A target minimum direct gap sought within crystals of three elements

The question addressed here is which of 15 crystals of three elements reaches a minimum direct gap of 3.3 eV, with a tolerance of 0.2 eV. It is answered by calculating the minimum direct gap with AM05 in SIESTA, candidate by candidate. Earlier calculations provide the volume per atom for every candidate, as given in the following table.

| candidate | volume per atom (Å³) |
|---|---|
| ZrSi3O8 (Fmm2) | 20.8 |
| ZnSnTe2 (P6_3mc) | 36.3 |
| CaIn2Te4 (I-4) | 35.3 |
| PbZrO3 (cubic perovskite) | 14.3 |
| CdSiAs2 (I-42d) | 24.2 |
| Sc2Si2O7 (C2/m) | 11.5 |
| InBN2 (P3m1) | 10.5 |
| K2PtI6 (Fm-3m) | 39.5 |
| Rb2NiTe2 (Immm) | 33.5 |
| BaMg2P2 (P-3m1) | 25.0 |
| Cu2PbS2 (I4/mmm) | 17.5 |
| BaMg2Bi2 (P-3m1) | 33.8 |
| HfGeO4 (P-42_1m) | 11.1 |
| TiSiO4 (I-4m2) | 10.1 |
| Si3GeO8 (C2/m) | 8.3 |

For crystals of three elements, previous results show a tendency for the minimum direct gap to be smaller where the volume per atom is larger. This is used to guide the search.

For the first candidate, CaIn2Te4, the calculation yields 1.5 eV. With the value too low, CdSiAs2 is chosen next for its smaller volume per atom of 24.2 Å³. The calculation returns 0.6 eV. The calculation for CdSiAs2 does not follow the rule of thumb, as the result moves away from the target. Other factors besides the volume per atom therefore play a part, and further candidates are examined. With the value too low, TiSiO4 is chosen next for its smaller volume per atom of 10.1 Å³. The calculation returns 2.4 eV. Too low. The search turns to Si3GeO8, whose volume per atom of 8.3 Å³ is smaller, and finds 3.4 eV. The result is within the tolerance, and the search ends with this crystal.